The task is to find which of 13 crystals that contain potassium has a band gap of 0.9 eV, within 0.2 eV. The band gap is calculated one candidate at a time with HSE06 in VASP. The crystal structures themselves had been relaxed beforehand with a different method, r2SCAN. What we did know from the start is the mean atomic mass of each crystal:

```
candidate	structure	mean atomic mass (u)
K2TaNbO6	Cm	45
K5Sr2Bi3	I4/mmm	100
K2BiSbO4	C2	59
KLaHf2O6	P4/mmm	63
KLaHfTiO6	F-43m	50
K2NaRhF6	Fm-3m	32
KScSn2O6	Amm2	42
KZn4As3	P4/mmm	66
KLaTi2O6	P4/mmm	37
KZnBi	P4/nmm	104
KLaGeO4	P4/nmm	45
K2SnI6	Fm-3m	106
K2InCuCl6	Fm-3m	47
```

The choice is guided by earlier results for crystals that contain potassium: in those, a higher mean atomic mass mostly came with a smaller band gap.

Starting with KLaHf2O6, the calculated band gap is 5.0 eV. That is too high, so the next candidate should have a higher mean atomic mass: K2SnI6, with a mean atomic mass of 106 u. It gives 0.8 eV. That is close enough to 0.9 eV, so the search stops with this crystal.